Calculations with MACE-MPA-0 in MACE were used to determine the biaxial strain in the (001) plane at which the in-plane stress of MnGe (P2_13) reaches -2.02 GPa, within 0.40 GPa. No settings other than -1.5, -0.75, +0.75 and +1.5 % were considered in the calculations.

First, a run at -1.5 % is performed, giving -4.06 GPa.

The next run used +0.75 %, which gave 1.85 GPa. This setting was chosen on the side indicated by physics, since more stretching needs more tensile stress and the preceding value was too low.

By a linear estimate from the last two runs, the target lies at about -0.72 %. The run is made at the nearest available setting, -0.75 %, and gives -1.97 GPa.

This value lies within the tolerance, so the search was concluded after three runs.